# Worked example: finding the pressure at which Rh (fcc) reaches a chosen Fermi velocity

Here is a search problem. For Rh (fcc), at which pressure does the Fermi velocity come to 6.445 ×10⁵ m/s within 0.010 ×10⁵ m/s? The runs use PBEsol in Quantum ESPRESSO. The available settings are limited to 0, 3, 6 and 9 GPa.

The first run, at 0 GPa, gives 6.198 ×10⁵ m/s. We began at one end of the range and got a value below the target. The search can only continue in one direction now. Trying 6 GPa gives 6.368 ×10⁵ m/s.

Drawing a straight line through the last two points, we expect the target near 8.7 GPa. We run the closest setting, 9 GPa, and get 6.448 ×10⁵ m/s. This meets the target of 6.445 ×10⁵ m/s within the tolerance, which took three runs in all.